Among 12 crystals of four elements, one with a minimum direct gap of 2.586 eV, within 0.100 eV, is sought. Calculations use r2SCAN+rVV10 in the unnamed code, one candidate per run.

Known volumes per atom of the candidates, from earlier calculations, are as follows.

| candidate | structure | volume per atom (Å³) |
|---|---|---|
| ZnIn2SnO6 | R3 | 11.94 |
| ZrSnPb2O6 | Fm-3m | 13.82 |
| Al3GaInP5 | R3m | 21.33 |
| SrCaTi2O6 | Pmm2 | 11.68 |
| Sc2PBrCl2 | P2/m | 28.74 |
| SiSn2PbO8 | Cmmm | 11.23 |
| Hf2SiSnO8 | Cmm2 | 11.08 |
| HgSnPb4S6 | P-3m1 | 24.85 |
| Cu2GeTeS2 | Imm2 | 20.57 |
| ScAlGa2O6 | P-6m2 | 10.48 |
| Ba2ZrTiO6 | Amm2 | 13.93 |
| Ba2TaAsO6 | Fm-3m | 14.13 |

Within crystals of four elements, earlier results link a larger volume per atom to a smaller minimum direct gap in most cases. The selection relies on this.

Sc2PBrCl2 is calculated first. Its minimum direct gap is 1.838 eV. The last value is too low. Moving to a smaller volume per atom, the next candidate is HgSnPb4S6, with 24.85 Å³. It gives 0.483 eV. Against the rule of thumb, HgSnPb4S6 moved the result away from the target. The volume per atom does not determine the outcome alone. The search goes on. To raise the value, a crystal with a smaller volume per atom is taken: ZrSnPb2O6, at 13.82 Å³. Its result is 2.998 eV. A straight line through the last two results places the target at a volume per atom of about 15.63 Å³. Of the remaining candidates, Ba2TaAsO6 is nearest, at 14.13 Å³, and gives 2.555 eV. This crystal meets the target of 2.586 eV within tolerance. The search ends after four runs.